The question here is at which strain along [111] under uniaxial stress the density of BAs (zinc blende) reaches 5.391 g/cm³, within 0.009 g/cm³. We'll answer it with GFN1-xTB calculations in tblite. The runs are limited to 0, +1.5, +3 and +4.5 %, with nothing in between.

Starting at 0 %, we get 5.451 g/cm³. The value so far is too high, and we know that stretching a crystal usually lowers its density. That points us to +3 %, which gives 5.329 g/cm³. If you draw a straight line through the last two points, it reaches the target near +1.5 %. So we go to +1.5 %, the closest available, and get 5.390 g/cm³. So we're within the tolerance, and that ends the search.